It is to be found which of 14 crystals that contain nitrogen reaches a band gap of 2.165 eV to within 0.100 eV. For this, LDA calculations in Quantum ESPRESSO are run on one candidate at a time. Prior to these calculations, all structures were relaxed with PBEsol.

The following table gives the mean atomic mass, already known, for each candidate.

| candidate | structure | mean atomic mass (u) |
|---|---|---|
| Cs2PNO6 | Pm | 40.68 |
| RuMoCN | P-6m2 | 55.76 |
| TiTaN2 | P-6 | 64.21 |
| HfNb3N4 | Imm2 | 64.15 |
| ScAl2In3N6 | P31m | 43.95 |
| ScGa2In3N6 | Cm | 51.08 |
| SiGe2PbN4O2 | P1 | 46.86 |
| Ta2Nb3N5 | P-6m2 | 71.07 |
| GaAlN2 | R-3m | 31.18 |
| Sc3InN4 | P4/mmm | 38.21 |
| Sc2AlGaN4 | Cm | 30.33 |
| Zr2Hf2N3 | R3m | 83.06 |
| Ta2CrN3 | P-62m | 75.99 |
| Al2GaBN4 | I-4 | 23.82 |

In choosing candidates, use is made of earlier results for crystals that contain nitrogen, in which a smaller band gap was mostly found where the mean atomic mass was higher. A first calculation was made for RuMoCN, giving 0.000 eV. The value is too low. The search moves to a lower mean atomic mass. For Al2GaBN4, with 23.82 u, the result is 3.024 eV. From a straight line through the last two points, the target is expected at a mean atomic mass of about 32.89 u. The run was made for GaAlN2, whose mean atomic mass of 31.18 u is closest, giving 2.167 eV. Since this crystal meets the target, it is taken as the result of the search, which required three runs.